We require the share of In replaced by Al that brings the volume per atom of InAs (zinc blende) to 28.254 Å³ (tolerance 0.300 Å³). Runs were made with GPAW at the PBEsol level. For this study, calculations are possible at 0, 25, 50, 75 and 100 % and at no other setting.

A first calculation at 75 % yields 24.106 Å³. The value is below the target. With only one point the direction is unknown, so we tried 25 %, which gives 26.642 Å³. Still short of the target, though moving towards it. At 0 %, further on, the result is 28.070 Å³. This meets the target of 28.254 Å³ within tolerance. The search is complete after three runs.